The question is at which pressure the volume per atom of LuYAl2O6 (P4/mmm) reaches 9.19 Å³, within 0.03 Å³. I answered it with PBEsol calculations in VASP. The available settings for runs are 0, 4, 8 and 16 GPa, and no others.

Run one, at 0 GPa: 9.79 Å³.

The value so far is too high. Since pressure lowers the volume per atom, the next run was 8 GPa, which gave 9.46 Å³.

The last two runs give a linear estimate of about 14.5 GPa. The next run is at 16 GPa, the nearest setting, and gives 9.18 Å³.

This lies within the tolerance of the target, which ends the search.